To find a work function of 4.71 eV, within 0.05 eV, among 13 films that contain gold, I ran PBEsol calculations in VASP 6.6.1 for one candidate after another. The table below gives the mean nearest-neighbour distance of the candidates, taken from earlier calculations.

```
candidate        crystal structure                     film  mean nearest-neighbour distance (Å)
AuPd2Sn2(11-20)               P3m1                    4.4 Å                               2.7191
CaCdAu2(110)               Heusler                    9.7 Å                               2.8993
Ni2AuBi(110)               Heusler                    8.9 Å                               2.6124
InAu3O2(0001)                 R-3m                   10.1 Å                               2.0785
AgAu6(001)                    C2/m                   19.1 Å                               2.8099
Ag6AuSn(111)                     –   9 Å, Sn at the surface                               2.8603
Zr5HfAgAu2(100)               Fmm2                    6.9 Å                               2.8337
Cu3AuSn4(10-10)              P-3m1                    3.6 Å                               2.5688
Ni2Au5Pd3(001)                   –  12 Å, Ni at the surface                               2.6745
AlGaAu(110)                   P4mm                   10.8 Å                               2.5761
AuPd(11-20)                   R-3m                    7.1 Å                               2.7262
CeAuSb2(100)                P4/nmm                    6.6 Å                               2.9215
CdAu(11-20)                   R-3m                    7.5 Å                               2.8302
```

Earlier results for films that contain gold show that those with a larger mean nearest-neighbour distance mostly have a smaller work function, and this is used to guide the choice of candidates.

The calculation for CeAuSb2(100), the first candidate, gives 3.98 eV. That is too low, so the next candidate should have a smaller mean nearest-neighbour distance: Ni2AuBi(110), at 2.6124 Å. It gave 4.53 eV. A linear estimate from the last two results points to a mean nearest-neighbour distance near 2.5112 Å. The closest remaining candidate is Cu3AuSn4(10-10), at 2.5688 Å, which gives 4.38 eV. The rule of thumb failed for Cu3AuSn4(10-10), whose result lies further from the target. Clearly the mean nearest-neighbour distance is not the only influence. Since the result is below the target, I chose a crystal with a smaller mean nearest-neighbour distance, namely InAu3O2(0001) (2.0785 Å), which gave 4.70 eV. This crystal is therefore the one that was sought.